### Which of the germanium-doped crystals has the wanted substitution energy

Which of 16 germanium-doped crystals has a substitution energy of 6.123 eV, within 0.200 eV? Candidates are calculated one at a time with LDA in VASP. Earlier calculations already give the change in volume per atom of every candidate, listed below.

| candidate | crystal structure | defect | change in volume (%) |
|---|---|---|---|
| GaIn5P6 | Pm | Ge-doped, cell of 24 atoms | -0.692 |
| GaAlP2 | Cm | Ge-doped, cell of 32 atoms | 0.061 |
| AlIn2Sb2As | Imm2 | Ge-doped, cell of 30 atoms | 0.618 |
| WSi2 | I4/mmm | Ge-doped, cell of 27 atoms | 2.141 |
| CeOs4P12 | Im-3 | Ge-doped, cell of 34 atoms | 0.673 |
| MgHfP2 | R-3m | Ge-doped, cell of 28 atoms | 0.760 |
| Ga3AsPN | P3m1 | Ge-doped, cell of 24 atoms | 0.732 |
| Mg2NbAlO6 | R3 | Ge-doped, cell of 40 atoms | 0.814 |
| GaInSbAs | R3m | Ge-doped, cell of 28 atoms | -0.789 |
| MgAl2InSi2 | Pmn2_1 | Ge-doped, cell of 24 atoms | 0.621 |
| InAlSb2 | R3m | Ge-doped, cell of 28 atoms | 0.757 |
| TaNbP2 | Imm2 | Ge-doped, +0.5% biaxial strain in the (010) plane, cell of 36 atoms | 0.505 |
| B2PN | R3m | Ge-doped, cell of 28 atoms | 0.641 |
| CsAlO2 | Fd-3m | Ge-doped, cell of 32 atoms | 2.544 |
| SnPbBi2O6 | R3 | Ge-doped, cell of 40 atoms | -0.287 |
| AlInSbAs | P3m1 | Ge-doped, cell of 36 atoms | -1.514 |

Earlier results for germanium-doped crystals show that those with a larger change in volume per atom mostly have a higher substitution energy. This guides the choice among the candidates. For Ge-doped MgHfP2, the first candidate, the calculated substitution energy is 1.841 eV. Too low. Next is Ge-doped CsAlO2, which has a larger change in volume per atom (2.544 %), giving 6.049 eV. Close enough to 6.123 eV. This crystal is the one, found after two runs.